At which biaxial strain in the (0001) plane does the mean nearest-neighbour distance of V2AlC (P6_3/mmc) reach 2.189 Å, within 0.001 Å? I answer this question with PBEsol calculations in GPAW 26.7.0. For this question, I am limited to -2, -1, 0, +1 and +2 %.

I start with a run at 0 % and obtain 2.183 Å. My result is too low at this point. Since stretching a crystal usually moves its atoms apart, the next setting should be +2 %. It gives 2.195 Å.

If I draw a straight line through the last two results, it meets the target near +1.0 %. I run the closest available setting, +1 %, and obtain 2.189 Å. This result lies within the tolerance of the target value, so no further run is needed.

To close, I list the runs described above in the table below, kept in the order in which I ran them.

```
strain (%),mean nearest-neighbour distance (Å)
0,2.183
2,2.195
1,2.189
```